Finding the pressure at which CaAg2S2 (P-3m1) reaches a wanted density

At which pressure does the density of CaAg2S2 (P-3m1) reach 5.71 g/cm³, within 0.05 g/cm³? We answer this with PBEsol calculations in VASP 6.6.1. Runs can be performed at 0, 5, 10 and 20 GPa, but not at any intermediate setting.

Starting at 0 GPa, we obtain 5.36 g/cm³. So far the value is too low. We know that pressure raises the density, so the search continues with 10 GPa and obtains 5.98 g/cm³. Fitting a straight line to the last two runs gives about 5.6 GPa. Running at 5 GPa, the nearest setting, yields 5.70 g/cm³. The result falls within the tolerance, and no further runs are needed.